Calculations with r2SCAN+D3(BJ) in VASP were used to establish at which biaxial strain in the (001) plane the density of ReMo3Te4S4 (Pm) comes to 7.105 g/cm³, with a tolerance of 0.009 g/cm³. Calculations are available only at 0, +0.8, +1.6 and +2.4 %.

The first setting tested was 0 %, giving 7.226 g/cm³. Because stretching a crystal usually lowers its density, a result that is too high indicates on which side the next setting lies. +1.6 % was therefore run, giving 7.103 g/cm³. This lies within the tolerance, and the search was completed. Interpolation between the runs indicates that exactly 7.105 g/cm³ would be reached at about +1.574 %.